Finding the right biaxial strain in the (100) plane for a target strain normal to the plane in Ba2YCu5S6 (C2/m)

My question here is simple: what biaxial strain in the (100) plane brings the strain normal to the plane of Ba2YCu5S6 (C2/m) to −1.43 %, give or take 0.10 %? To find out, I ran PBE calculations in VASP. I could only run the calculations at -1.5, -0.75, +0.75 and +1.5 %, so the answer has to come from those settings.

I began with −1.5 %, which gives 1.38 %. So far the value was too high. It is well established that a crystal that is stretched in a plane usually gets thinner across it, so the next setting to try was −0.75 %, and it gave 0.70 %.

Drawing a straight line through the last two results, I expect the target near +1.60 %. I ran the closest available setting, +1.5 %, and got −1.38 %. This is within the tolerance, so the search is over.